Finding the pressure at which Ga2SbCl (P-6m2) reaches a given lattice parameter c

At what pressure does the lattice parameter c of Ga2SbCl (P-6m2) reach 19.26 Å, to within 0.04 Å? We answer this with calculations using rev-vdW-DF2 in VASP. Only the settings 0, 0.5, 1 and 2 GPa are open to calculation, so the search proceeds over this list alone.

The first run, at 0.5 GPa, gives 19.34 Å.

At this stage the value is too high. It is known that pressure usually shortens the lattice parameters, and so the setting 1 GPa should bring the value closer to the target. The run gives 19.12 Å. No available setting meets the tolerance. The target of 19.26 Å lies between the results for the neighbouring settings 0.5 GPa and 1 GPa, but both miss it by too much. Of the two, 0.5 GPa comes closest, giving 19.34 Å, and a straight-line interpolation between them places the target at about 0.68 GPa.